Search for the pressure that brings the volume per atom of Al2GaSbAs2 (I-4m2) to 26.1 Å³, within 0.1 Å³, using SevenNet-l3i5 calculations in SevenNet. Calculations are limited to the settings 0, 2, 4 and 6 GPa.

Began at 2 GPa and got 25.2 Å³. 0 GPa next, because the value is too low and pressure lowers the volume per atom. Result: 26.1 Å³. That meets the target of 26.1 Å³ within tolerance. No further runs needed.